Using EAM in LAMMPS 22 Jul 2025, we calculated the volume per atom of one candidate at a time, looking among 12 crystals of space group Pmmm that contain palladium for a value of 13.22 Å³ within 0.10 Å³.

Before any runs were made, the mean atomic mass of every candidate was available, and the table listed it.

```
candidate,mean atomic mass (u)
NiPdPt2,138.8
Ni3Pd2Pt3,121.8
FePd2Pt,115.9
AuPd3Pt,142.3
Fe2CoPd,69.3
CoCuPdPt,106.0
Fe2CoNi4Pd,64.0
Fe2Ni5Pd,63.9
Pd5Pt,121.2
FeCoPd2,81.9
FeCoNi2Pd2Pt2,104.4
Fe2Co3Pd3,76.0
```

Earlier data on crystals of space group Pmmm that contain palladium showed a higher mean atomic mass mostly paired with a larger volume per atom. The next candidate was chosen with this in mind.

1. The search started with NiPdPt2. Its volume per atom was 13.82 Å³.
2. The last value exceeded the target, so Ni3Pd2Pt3, with its lower mean atomic mass of 121.8 u, was calculated next, giving 13.30 Å³.

With the value inside the tolerance around the target of 13.22 Å³, this crystal was the answer, found after two runs.